### The minimum direct gap across crystals of space group P31m and the search for a target value

The task is to find, among 11 crystals of space group P31m, a crystal whose minimum direct gap is 3.6 eV within 0.1 eV. The calculations use r2SCAN in the unnamed code. They are done one candidate at a time.

Earlier calculations give the volume per atom of each candidate. The table lists these values.

| candidate | volume per atom (Å³) |
|---|---|
| ScIn5N6 | 15.4 |
| MgZn3Pb2Se6 | 28.0 |
| AlGa5N6 | 11.2 |
| Al2Ga3InSb6 | 30.0 |
| AlGa2In3N6 | 13.3 |
| Al6PN5 | 11.7 |
| Al3In3Sb2AsP3 | 26.2 |
| MgZn3Cd2O6 | 13.2 |
| Ga6PN5 | 12.6 |
| B6PN5 | 6.8 |
| In6SbAs3P2 | 28.5 |

Earlier results for crystals of space group P31m show a trend. Those with a larger volume per atom mostly have a smaller minimum direct gap. We use this to guide the choice. We start with Al3In3Sb2AsP3. The result is 0.4 eV. The last result is too low. So the next candidate has a smaller volume per atom: B6PN5, at 6.8 Å³. It gives 4.0 eV. Drawing a straight line through the last two results gives about 9.0 Å³ for the volume per atom. Of those left, AlGa5N6 (11.2 Å³) is nearest: 2.8 eV. The search ends here without a match. From the results so far and the rule that guided the search, the wanted crystal should have a volume per atom between 6.8 Å³ and 11.2 Å³. None of the untried candidates has a volume per atom in that range. The closest result was that of B6PN5, at 4.0 eV.